## Searching yttrium-doped crystals for a given change in volume per atom

The candidates are 11 yttrium-doped crystals. The goal is a change in volume per atom of 4.2 %, within 0.3 %. Each candidate is calculated separately with SevenNet-0+D3(BJ) in SevenNet. The table below gives the known distance to the site's neighbours of each candidate. The values are taken from earlier calculations.

```
candidate    crystal structure                     defect  mean distance to neighbours (Å)
SrC2                    I4/mmm  Y-doped, cell of 24 atoms                           2.7204
NaScSe2O6                 Pnma  Y-doped, cell of 40 atoms                           2.2540
Sc2TaNbO8                   P2  Y-doped, cell of 24 atoms                           2.2530
Zr3HfO8                   Pmm2  Y-doped, cell of 48 atoms                           2.2742
Hf3N4                    I-43d  Y-doped, cell of 28 atoms                           2.4031
BaSr7Ti8O24              Pm-3m  Y-doped, cell of 40 atoms                           2.6761
MgZn2O3                  I-4m2  Y-doped, cell of 30 atoms                           2.1627
Ba2H3NO6                 P-62m  Y-doped, cell of 24 atoms                           2.6065
MgVO2                     C2/m  Y-doped, cell of 32 atoms                           2.2453
Zr2HfTiO8                P-42m  Y-doped, cell of 24 atoms                           2.3368
MgZnO2                    P3m1  Y-doped, cell of 36 atoms                           2.1872
```

For yttrium-doped crystals, earlier results show a trend. Where the distance to the site's neighbours is larger, the change in volume per atom is mostly smaller. The choice of candidates follows this trend.

The search begins with Y-doped Zr3HfO8, which gives a change in volume per atom of 0.5 %. The value falls short of the target. A crystal with a smaller distance to the site's neighbours is chosen next: Y-doped MgZn2O3, at 2.1627 Å. It gives 4.4 %. The sought crystal has been found. No further candidates are checked.